Target: a formation energy of −2.412 eV/atom (within 0.090 eV/atom) among 14 crystals that contain ruthenium. Candidates are calculated one at a time with PBE using VASP 6.6.1. Earlier calculations give the mean nearest-neighbour distance of each candidate, listed below.

| candidate | mean nearest-neighbour distance (Å) |
|---|---|
| TaV4RuO12 (Cmmm) | 1.918 |
| CoNiRuGe6 (P3m1) | 2.469 |
| TiCoRuSi6 (I4mm) | 2.413 |
| Zn2RhRu (Heusler) | 2.621 |
| AlRu4Ge3 (Im-3m) | 2.617 |
| Nb3V3Ru2 (R3m) | 2.656 |
| Sr2LaRuO6 (R-3) | 2.132 |
| Al4NiAgRu2 (R-3m) | 2.532 |
| FeRuPb2O6 (Fm-3m) | 2.137 |
| Ba2RuSnO6 (C2/m) | 2.193 |
| Ti2FeRuO6 (R3) | 1.957 |
| TiTa2RuO8 (P2/m) | 1.982 |
| Al5Co2PtRu2 (P4mm) | 2.538 |
| SrHfRu2Ge2 (Pmn2_1) | 2.611 |

Within crystals that contain ruthenium, earlier data link a larger mean nearest-neighbour distance with a higher formation energy in most cases. This guides the choice, and the rule is not applied beyond crystals that contain ruthenium.

The search begins with Al5Co2PtRu2, whose formation energy comes out at −0.705 eV/atom. This is too high, so a crystal with a smaller mean nearest-neighbour distance is next: TiTa2RuO8, with 1.982 Å. It gives −2.414 eV/atom. The value lies within the tolerance, so this crystal is the answer to the search.